Task: find the biaxial strain in the (001) plane at which SrSnO3 (P4/mbm) has a minimum direct gap of 1.68 eV ± 0.02 eV, using PBEsol+D3 in SIESTA. All crystal structures had been relaxed with PBE before these calculations. Only -0.8, 0, +0.8 and +1.6 % are available as settings for the runs.

A first calculation at 0 % yields 1.65 eV.
Too low. With a single point the direction is unknown, so we try +0.8 %, which gives 1.57 eV.
Wrong direction. The run at -0.8 %, on the opposite side, gives 1.74 eV.
Between the neighbouring settings -0.8 % and 0 % the result passes 1.68 eV, yet both miss the tolerance. The nearer is 0 % at 1.65 eV, and interpolating between them gives roughly -0.27 %.